The question is which pressure brings the lattice parameter c of Sr6TeCN2 (P4/mmm) to 10.0789 Å, within 0.0200 Å. Runs with PBEsol in GPAW are used to find it. Only the settings 0, 1.5, 3 and 6 GPa are accessible in the calculations.

Starting at 6 GPa, the calculation returns 9.7822 Å. The value obtained so far was too low. It is known that pressure usually shortens the lattice parameters. The next run therefore used 3 GPa, on the side this points to. It gave 9.9171 Å. The last two runs suggest, by a linear estimate, a setting of about -0.6 GPa. The closest available one is 0 GPa. It gives 10.0877 Å. The result meets the target of 10.0789 Å within the tolerance. No further run is needed, and the search ends after three runs.